Which pressure sets the minimum direct gap of SrO (rock salt) to a given value

For SrO (rock salt), I searched for the pressure that gives a minimum direct gap of 4.951 eV within 0.010 eV, using HSE06@PBE in GPAW. Geometries come from an earlier relaxation with PBEsol. Only 0, 4, 8, 12 and 16 GPa can be run, and nothing in between.

Starting at 0 GPa gives 5.092 eV. Result of the first run is too high, and it was taken at the outermost setting. The search therefore continues on the only side left, with 4 GPa, giving 5.047 eV.

From a linear estimate the target lies at about 12.5 GPa, so next is 12 GPa, the closest available. It gives 4.947 eV. This meets the target within the tolerance. Total: three runs.

Below is the complete record of runs, in chronological order.

```
pressure (GPa)  minimum direct gap (eV)
0                                 5.092
4                                 5.047
12                                4.947
```